How to find the biaxial strain in the (0001) plane that gives Si7Sn3 (R3m) a wanted mean nearest-neighbour distance

At which biaxial strain in the (0001) plane does the mean nearest-neighbour distance of Si7Sn3 (R3m) reach 2.4363 Å, within 0.0010 Å? We answer this with calculations using LDA in CP2K 2026.2. Runs are available at -0.75, 0, +0.75 and +1.5 % and at no other settings.

Starting at 0 %, the calculation returns 2.4291 Å. It helps to recall that stretching a crystal usually moves its atoms apart. With the value too low, this points us toward +0.75 %, which gives 2.4362 Å. We are now close enough to the target of 2.4363 Å, and the search is complete after two runs.